Objective: identify which of 10 crystals that contain cadmium has a density of 6.201 g/cm³, within 0.080 g/cm³. The density is calculated for one candidate at a time with LDA in CP2K 2026.2. For guidance, the previously known mean atomic mass of each candidate is listed.

<table>
<tr><th>candidate</th><th>structure</th><th>mean atomic mass (u)</th></tr>
<tr><td>Mg2Cd2Te2SeS</td><td>Pmm2</td><td>80</td></tr>
<tr><td>ZnCd2S3</td><td>Imm2</td><td>64</td></tr>
<tr><td>Zn3CdHgS5</td><td>R3m</td><td>67</td></tr>
<tr><td>Cd2HgTe2S</td><td>Imm2</td><td>119</td></tr>
<tr><td>Cd3Hg2Te3S2</td><td>Cm</td><td>119</td></tr>
<tr><td>MgAlGa3CdS8</td><td>R3m</td><td>45</td></tr>
<tr><td>VCdO3</td><td>Cmcm</td><td>42</td></tr>
<tr><td>Cd2SeS</td><td>Pmc2_1</td><td>84</td></tr>
<tr><td>Zn5CdSb4</td><td>P-42m</td><td>93</td></tr>
<tr><td>CdCu5O6</td><td>Cm</td><td>44</td></tr>
</table>

In earlier results for crystals that contain cadmium, crystals with a higher mean atomic mass mostly also had a higher density, and this is used to direct the search.

Run 1, Zn3CdHgS5: 5.320 g/cm³.

The value is too low. Zn5CdSb4, with its higher mean atomic mass of 93 u, is calculated next and yields 6.235 g/cm³.

The search is complete: the crystal sought has been identified after two runs.